We look for the biaxial strain in the (0001) plane at which GaN (wurtzite) has a minimum direct gap of 2.43 eV (to within 0.01 eV), using LAK in VASP. Runs can be performed at -1.5, -0.75, 0, +0.75 and +1.5 %, but not at any intermediate setting.

At 0 %, the first result is 2.49 eV. That is above the target. A second run, at -1.5 %, gives 2.60 eV and shows the direction. A straight line through the last two runs reaches the target at about +0.82 %. The nearest available setting, +0.75 %, gives 2.43 eV. That result meets the target of 2.43 eV within the tolerance, and we stop after three runs.